Here I try to find, out of 10 crystals that contain oxygen, one whose mean nearest-neighbour distance is 2.166 Å within 0.010 Å. Each candidate is calculated separately with SevenNet-0 in SevenNet 0.13.0. The mean atomic mass of each candidate is already known and is listed below.

| candidate | structure | mean atomic mass (u) |
|---|---|---|
| BaSrTiRuO6 | P4/mmm | 47 |
| Sr2ScBiO6 | P4/mmm | 53 |
| Ba2TiPbO6 | P4mm | 63 |
| CsKINO8 | I-4m2 | 37 |
| ZrHfO4 | P2_12_12 | 56 |
| Li2NbVO6 | Amm2 | 25 |
| TiSnO4 | P312 | 38 |
| TiTaSn2O6 | Fm-3m | 56 |
| MgTi2ZnO6 | R3 | 28 |
| LaTiAlSnO6 | F-43m | 43 |

My choice was guided by earlier results for crystals that contain oxygen. In these, a higher mean atomic mass mostly comes with a larger mean nearest-neighbour distance.

1. For TiSnO4, the first candidate, I get 1.847 Å.
2. The last result falls short, so I turn to Ba2TiPbO6, whose mean atomic mass of 63 u is higher. This gives 2.165 Å.

With this result, the search is complete. This is the crystal I was after.